**Screening crystals of space group Cm for a target longitudinal speed of sound**

Aim: find among 13 crystals of space group Cm one whose longitudinal speed of sound is 6.41 km/s, within 0.20 km/s. Candidates are run one by one with PET-OMAD-S in UPET. Values of volume per atom already calculated for the candidates:

| candidate | volume per atom (Å³) |
|---|---|
| AlGaInN3 | 12.4 |
| ScAlInN3 | 13.2 |
| GaAlN2 | 10.9 |
| Cd4TeSe2S | 28.6 |
| ZnHg3Te2SeS | 28.9 |
| WMoSi2Ge2 | 14.1 |
| Mg2TeS | 27.4 |
| AlGa2InSb4 | 30.1 |
| YGaN2 | 14.1 |
| Sc3Ga2InN6 | 10.9 |
| TaSi3Ge2C2 | 14.2 |
| YScIn4N6 | 15.6 |
| MgZn3Hg2S6 | 21.6 |

Earlier results for crystals of space group Cm show that those with a larger volume per atom mostly have a lower longitudinal speed of sound, which guides the choice here.

Starting with AlGaInN3: 6.94 km/s. Since that is too high, TaSi3Ge2C2 is run next for its larger volume per atom (14.2 Å³). It gives 6.22 km/s. This crystal is the one sought, and the search ends.